I was looking for one among 9 crystals of space group P-3m1 with a minimum direct gap of 2.891 eV, to within 0.060 eV. Each candidate was calculated in turn in GPAW using PBE0@PBE. The geometries came from an earlier relaxation with PBE+D3(BJ).

The table below gives the known mean atomic mass of each candidate.

| candidate | mean atomic mass (u) |
|---|---|
| ZrHfS4 | 66.3 |
| MoSeS | 69.0 |
| GeSn3Se6S2 | 80.6 |
| GaInS2 | 62.2 |
| In2SeS | 85.2 |
| Hf3SnS8 | 75.9 |
| ZrSnSe4 | 87.6 |
| AlBN2 | 16.5 |
| Pd3P2S8 | 49.1 |

Among crystals of space group P-3m1, earlier results showed mean atomic mass and minimum direct gap mostly moving in opposite directions: a higher mean atomic mass usually meant a smaller minimum direct gap. This guided the choice.

1. I started with In2SeS, which gave 1.912 eV.
2. Since the value was too low, I went for GaInS2, with a lower mean atomic mass of 62.2 u. It came out at 2.489 eV.
3. The last two points, on a straight line, pointed to a mean atomic mass of about 46.2 u. Among the remaining crystals, Pd3P2S8 with 49.1 u was closest. It gave 3.457 eV.

No untried candidate had a mean atomic mass between 49.1 u and 62.2 u, which is where the results and the search rule placed the crystal we were after. I closed the search at that point. The closest value came from GaInS2, at 2.489 eV.